**The pressure needed for a given band gap of Ga2BP3 (Imm2)**

The aim is to find the pressure that brings the band gap of Ga2BP3 (Imm2) to 1.82 eV, to within 0.02 eV. Each run is a calculation with PBE0@PBE in GPAW 26.7.0. Structural relaxation was done beforehand with r2SCAN, a different method from that of the calculations themselves. Calculations are available only at 0, 5, 10 and 20 GPa.

The search begins at 0 GPa, which gives 2.21 eV. At the first setting, which lies at the edge of the range, the value was too high. The search continues on the only side left, with 5 GPa, and the result is 2.14 eV. The last step helped but fell short, so 10 GPa, further on, comes next. It yields 2.05 eV. A linear estimate from the two latest runs gives about 22.8 GPa. Running at 20 GPa, the closest available setting, yields 1.82 eV. This meets the target of 1.82 eV within the tolerance, which ends the search.